Our question: among 9 crystals of space group P31m, which one has a maximum zone-centre phonon frequency without LO shift of 459.13 cm⁻¹, to within 20.00 cm⁻¹? Each candidate is calculated separately with GFN1-xTB in tblite. Here is the volume per atom for each candidate, as found in earlier calculations.

\begin{tabular}{lr}
\hline
candidate & volume per atom (Å³) \\
\hline
Ga5SbAs6 & 24.942 \\
Al5GaP6 & 21.598 \\
Al6As3P2N & 19.614 \\
In6As3P2N & 25.195 \\
ZrSi5C6 & 11.994 \\
In6P5N & 24.937 \\
Si5SnC6 & 11.574 \\
Si5PbC6 & 12.050 \\
TaSi5C6 & 11.794 \\
\hline
\end{tabular}

A useful pattern from earlier results: among crystals of space group P31m, a larger volume per atom mostly comes with a lower maximum zone-centre phonon frequency without LO shift. We will use this as a guide.

First up is TaSi5C6, for which we obtain 742.49 cm⁻¹.

Too high. The next candidate should have a larger volume per atom, so we take Al6As3P2N, at 19.614 Å³, and get 459.09 cm⁻¹.

After two runs, we have our answer: Al6As3P2N, with 459.09 cm⁻¹, meets the target of 459.13 cm⁻¹.